At which share of Cl replaced by Br does the electron affinity of MgCl2 (single layer) come to 2.336 eV, within 0.020 eV? We answer this with calculations using PW91 in GPAW. The setup permits runs at 0, 16.7, 66.7, 83.3 and 100 %. No intermediate or further settings enter the calculation.

We begin with a run at 66.7 %. It gives 2.576 eV. This is too high, and one run does not show which way to go, so we make a second run at 16.7 %. It gives 2.395 eV. A linear estimate from the last two runs places the target near 0 %. We run at 0 %, the closest setting available, and obtain 2.341 eV. The value falls within the tolerance. We stop the search.